Calculations with PBEsol in VASP are used to find the biaxial strain in the (110) plane at which ZrSnPb2O6 (P4mm) has a density of 8.598 g/cm³. A deviation of up to 0.010 g/cm³ is accepted. Only -1, -0.5, 0, +0.5 and +1 % are possible as settings for the runs.

The first run, at 0 %, gives 8.493 g/cm³. The current result is too low, and stretching a crystal usually lowers its density. The search therefore continues with -1 %, which gives 8.597 g/cm³. This is within the tolerance. The search is complete.